## Band gap screening across films that contain mercury

Question: which of 10 films that contain mercury has a band gap of 1.48 eV, within 0.07 eV? The band gap is calculated with PBEsol in the unnamed code, one candidate at a time.

Table: mean nearest-neighbour distance of the candidates, from earlier calculations.

\begin{tabular}{lrrr}
\hline
candidate & crystal structure & film & mean nearest-neighbour distance (Å) \\
\hline
Tl2HgSiTe4(001) & I-42m & 17.5 Å & 2.80 \\
CdHg2Se2S(100) & Cmc2\_1 & 6.4 Å & 2.56 \\
Zn2CdHgS4(11-20) & P3m1 & 7.9 Å & 2.33 \\
ZnHgSeS(11-20) & P3m1 & 10.1 Å & 2.40 \\
Hg5Te2Se2S(11-20) & R3m & 8.8 Å & 2.61 \\
KHg2(100) & Imma & 10.2 Å & 3.16 \\
Zn2Cd2HgS5(11-20) & R3m & 8.0 Å & 2.37 \\
CdHg4S5(11-20) & R3m & 6.2 Å & 2.48 \\
HgGeS(11-20) & – & 9 Å, Ge at the surface & 2.49 \\
Th4AgHg(101) & – & 9 Å, Hg at the surface & 3.07 \\
\hline
\end{tabular}

The selection uses a trend seen in earlier results for films that contain mercury: a larger mean nearest-neighbour distance mostly comes with a smaller band gap.

The first candidate is KHg2(100). Its band gap comes out as 0.00 eV.

The value is below the target. The next candidate, CdHg2Se2S(100), has a smaller mean nearest-neighbour distance (2.56 Å) and gives 1.47 eV.

This crystal satisfies the tolerance for the target value 1.48 eV, which ends the search after two runs.